# Working out the share of Co replaced by Ir needed for a given lattice parameter a in YCo5 (P6/mmm)

We used MACE 0.3.16 with MACE-MPA-0 to work out which share of Co replaced by Ir gave YCo5 (P6/mmm) a lattice parameter a of 4.944 Å, allowing 0.020 Å either way. Only the settings 0, 40, 80 and 100 % are admissible for the calculations.

To begin with we ran at 100 %, and the result was 5.293 Å. That first run, at the outermost setting, gave a value that was too high. Nothing lay past it, so we went the other way to 80 %, and the result was 5.172 Å. We drew a straight line through the last two points, which hit the target near 42 %. We ran at 40 %, the closest setting we had, and got 5.079 Å. The last change helped but fell short, so the next run went further, at 0 %, and gave 4.934 Å. This was close enough to 4.944 Å, so no further runs were needed.